The task is to identify, among 15 crystals of space group R3m, one with a minimum direct gap of 1.683 eV within 0.070 eV. Calculations with LDA in SIESTA 5.4.2 are carried out for one candidate at a time.

Each candidate's mean atomic mass, known beforehand, is given in the following table.

<table>
<tr><th>candidate</th><th>mean atomic mass (u)</th></tr>
<tr><td>Si9Ge5</td><td>44.0</td></tr>
<tr><td>Cd5Te4S</td><td>110.5</td></tr>
<tr><td>Ga7As5P2</td><td>66.0</td></tr>
<tr><td>BaTiO3</td><td>46.6</td></tr>
<tr><td>Si9Ge</td><td>32.5</td></tr>
<tr><td>WSe2</td><td>113.9</td></tr>
<tr><td>MgSiN2</td><td>20.1</td></tr>
<tr><td>Al3Ga2AsP4</td><td>41.9</td></tr>
<tr><td>Zn2SeS</td><td>60.4</td></tr>
<tr><td>LiYNCl</td><td>36.3</td></tr>
<tr><td>ZnSe</td><td>72.2</td></tr>
<tr><td>Ga4As3P</td><td>66.8</td></tr>
<tr><td>Sc2Cd3O6</td><td>47.6</td></tr>
<tr><td>Al5Sb2As2P</td><td>55.9</td></tr>
<tr><td>Sc2Ga2InN5</td><td>41.4</td></tr>
</table>

Among crystals of space group R3m, earlier results indicate that a higher mean atomic mass mostly goes with a smaller minimum direct gap. The selection of candidates is guided accordingly.

The search started from Zn2SeS, for which the calculated minimum direct gap is 1.581 eV. Because the result is too low, a candidate with a lower mean atomic mass followed, namely Sc2Cd3O6 with 47.6 u. The calculated value is 0.987 eV. The result for Sc2Cd3O6 did not follow the rule of thumb and moved away from the target. The mean atomic mass is therefore not the sole determinant, and the search continues. As the value is too low, the search moved to a lower mean atomic mass, taking Si9Ge (32.5 u). The outcome was 1.325 eV. The result lies below the target. Accordingly, MgSiN2 was selected, whose mean atomic mass of 20.1 u is lower. Its calculation yielded 1.741 eV. The result matches the target of 1.683 eV, so this is the crystal that was looked for.